Searching crystals that contain titanium for a target degree of spin polarisation near the Fermi level

We look for a crystal with a degree of spin polarisation near the Fermi level of 18.7 %, give or take 4.0 %, among 9 crystals that contain titanium. The degree of spin polarisation near the Fermi level is computed for one candidate after another, with LAK in VASP 6.6.1. Before these calculations, all structures were relaxed with PBE.

The following table gives the known mean atomic mass of each candidate.

| candidate | mean atomic mass (u) |
|---|---|
| TiAu (Pmma) | 122 |
| TiAlCoNi (P4mm) | 48 |
| HfTiCrN3 (P3m1) | 53 |
| Ti4CrC5 (R-3m) | 30 |
| TiNbO4 (Imm2) | 34 |
| Sm2TiAlO6 (R-3) | 47 |
| ZrTiN2 (P-6m2) | 42 |
| TiVO4 (I-4m2) | 27 |
| PrTiSO2 (P4/mmm) | 51 |

Among crystals that contain titanium, a higher mean atomic mass has mostly gone with a lower degree of spin polarisation near the Fermi level in earlier results. We use that to guide the choice.

First up is TiVO4, with a degree of spin polarisation near the Fermi level of 100.0 %. Being too high, this points towards a higher mean atomic mass. The candidate PrTiSO2, with a mean atomic mass of 51 u, gives 68.0 %. The value lies above the target, and HfTiCrN3, whose mean atomic mass of 53 u is higher, is tried next. The result is 8.6 %. No candidate left to try has a mean atomic mass between 51 u and 53 u, which is where the results so far and the search rule place the wanted crystal. The search therefore ends without finding it. For reference, the closest value was 8.6 %, for HfTiCrN3.